The aim of this numerical experiment is to find, among 10 crystals that contain titanium, one whose density is 4.9 g/cm³ within 0.2 g/cm³. The density is calculated with PBEsol in VASP, one candidate at a time.

Already available for every candidate is the mean atomic mass, listed in the following table.

\begin{tabular}{lr}
\hline
candidate & mean atomic mass (u) \\
\hline
TiZnCu2Se4 (I-4) & 69.53 \\
Hf3Ti3Al2Au (Amm2) & 103.33 \\
Ti3Co8Mo (R3m) & 59.25 \\
Ti2TaNbV4Si8 (Amm2) & 49.88 \\
Ti3Co4Cu (R-3m) & 55.36 \\
TiAl3 (Pmmm) & 32.20 \\
ZrTiGe (I4/mmm) & 70.57 \\
TiMoGe (P3m1) & 72.15 \\
Ti2GaTlS6 (Pmm2) & 56.22 \\
TiW3 (R-3m) & 149.85 \\
\hline
\end{tabular}

Since earlier results for crystals that contain titanium show a higher density mostly accompanying a higher mean atomic mass, this relation serves as a guide in the search.

For Ti3Co4Cu, with which the search opens, the result is 7.7 g/cm³. This is too high, so the next candidate should have a lower mean atomic mass. We choose TiAl3, whose mean atomic mass is 32.20 u, and obtain 3.4 g/cm³. By a straight line through the last two results, the target lies near a mean atomic mass of 40.28 u. Ti2TaNbV4Si8 comes closest among the rest (49.88 u) and gives 5.9 g/cm³. The search ends here without a match. Judging from the results so far and the rule that guided the selection, the sought crystal should have a mean atomic mass between 32.20 u and 49.88 u, yet none of the untried candidates falls within that interval. The closest result was that of Ti2TaNbV4Si8, with 5.9 g/cm³.